Using PBE in VASP 6.6.1, I search for the biaxial strain in the (110) plane that gives Ba2ScTaO6 (P4/mmm) a mean nearest-neighbour distance of 2.194 Å, with a tolerance of 0.001 Å. Calculations can be run at 0, +0.5, +1 and +1.5 %, but not at values in between or beyond these.

At 0 %, the first calculation yields 2.190 Å. At this point the result was too low. It is known that stretching a crystal usually moves its atoms apart, so the next run used +1 % and gave 2.198 Å.

A linear estimate from the last two runs puts the target near +0.50 %, so I run at +0.5 %, the closest setting available. It gives 2.194 Å. That is within the tolerance, so the search stops here.